Calculations with revTPSS in VASP are made for one candidate at a time, to find which of 8 crystals of two elements has a mean nearest-neighbour distance of 2.8351 Å within 0.0300 Å.

The mean atomic mass of each candidate is already known and is listed below.

<table>
<tr><th>candidate</th><th>structure</th><th>mean atomic mass (u)</th></tr>
<tr><td>MnAg3</td><td>Cu3Au type</td><td>94.6</td></tr>
<tr><td>Ag3P</td><td>ReO3 type</td><td>88.6</td></tr>
<tr><td>TiO2</td><td>Pnma</td><td>26.6</td></tr>
<tr><td>AlN</td><td>rock salt</td><td>20.5</td></tr>
<tr><td>WGe2</td><td>P6_222</td><td>109.7</td></tr>
<tr><td>Ca3Al</td><td>Fm-3m</td><td>36.8</td></tr>
<tr><td>SiSn</td><td>P3m1</td><td>73.4</td></tr>
<tr><td>TiMo</td><td>P4/mmm</td><td>71.9</td></tr>
</table>

It is known from earlier results for crystals of two elements that the mean nearest-neighbour distance is mostly larger when the mean atomic mass is higher. The search is directed accordingly. The first candidate is TiO2, for which a mean nearest-neighbour distance of 1.8507 Å is obtained. As the value is too low, MnAg3 is calculated next, its mean atomic mass being higher at 94.6 u. The result is 2.8542 Å. The target is met by this crystal, so no further candidates are examined.